Among 10 crystals that contain selenium, the one sought has a density of 8.4 g/cm³, allowing 0.1 g/cm³. Its density is obtained candidate by candidate with PBE in the unnamed code. The mean atomic mass of each candidate is already known:

```json
[
  {"candidate": "InSe", "structure": "CsCl type", "mean atomic mass (u)": 96.90},
  {"candidate": "Nb2SnSe", "structure": "P6/mmm", "mean atomic mass (u)": 95.87},
  {"candidate": "MgHgSe2", "structure": "P-4m2", "mean atomic mass (u)": 95.71},
  {"candidate": "ScInTeSe", "structure": "P4/mmm", "mean atomic mass (u)": 91.59},
  {"candidate": "Ti3Se", "structure": "Cu3Au type", "mean atomic mass (u)": 55.64},
  {"candidate": "ZnCd2Se3", "structure": "I-4m2", "mean atomic mass (u)": 87.85},
  {"candidate": "BeSeO4", "structure": "P6_3mc", "mean atomic mass (u)": 25.33},
  {"candidate": "PtSe2", "structure": "P4/nmm", "mean atomic mass (u)": 117.67},
  {"candidate": "BiAsSe", "structure": "P4mm", "mean atomic mass (u)": 120.96},
  {"candidate": "Cd2Se3", "structure": "P3m1", "mean atomic mass (u)": 92.35}
]
```

For crystals that contain selenium, earlier results show that the density is mostly higher where the mean atomic mass is higher. This rule guides which candidate comes next.

Starting with Nb2SnSe gives 5.9 g/cm³. The value is below the target. A candidate with a higher mean atomic mass, PtSe2 at 117.67 u, gives 8.4 g/cm³. That value meets the target of 8.4 g/cm³, so this crystal is the one looked for.